### Searching over the biaxial strain in the (001) plane for a wanted minimum direct gap in B2AsN (P-4m2)

The question is at what biaxial strain in the (001) plane the minimum direct gap of B2AsN (P-4m2) equals 2.20 eV, give or take 0.02 eV. Each run is a GFN1-xTB calculation in tblite 0.8.0. Keep in mind that runs are restricted to -2, -1, 0, +1 and +2 %.

We start at 0 % and get 2.30 eV. That is too high. One run alone does not tell which way to go, so the next is at +2 %. It gives 2.10 eV.

The last two runs, joined by a straight line, point to about +1.0 %. So the next run is at +1 %, the nearest setting available, and it gives 2.21 eV. That is within the tolerance, so the search stops here.

All runs described above, in the order they were made:

```
strain (%)  minimum direct gap (eV)
0                              2.30
2                              2.10
1                              2.21
```